Goal: find the pressure at which Cd2TeSe (P3m1) has a density of 6.104 g/cm³ (±0.050 g/cm³). All runs used bond-order in LAMMPS 22 Jul 2025. Runs are only available at 0, 2, 4 and 8 GPa.

A first run at 4 GPa gives 6.361 g/cm³.

Since pressure raises the density and the value so far is too high, 2 GPa is the next setting to try. It gives 6.123 g/cm³.

That is close enough, so the search stops after two runs.